## Setting the strain along [0001] under uniaxial stress so that CaLa2HfZn4 (R-3m) has the required density

The density of CaLa2HfZn4 (R-3m) is to be brought to 6.891 g/cm³, within 0.005 g/cm³, by choosing the strain along [0001] under uniaxial stress. Each run is a PBEsol calculation in VASP. The runs are restricted to -1, 0, +1 and +2 %, and no other settings are available.

The first run, at 0 %, gives 6.958 g/cm³. So far the result is too high, and stretching a crystal usually lowers its density. This points to +2 %, where we obtain 6.888 g/cm³. This falls within the tolerance, which ends the search. By interpolation, the setting for exactly 6.891 g/cm³ is about +1.91 %.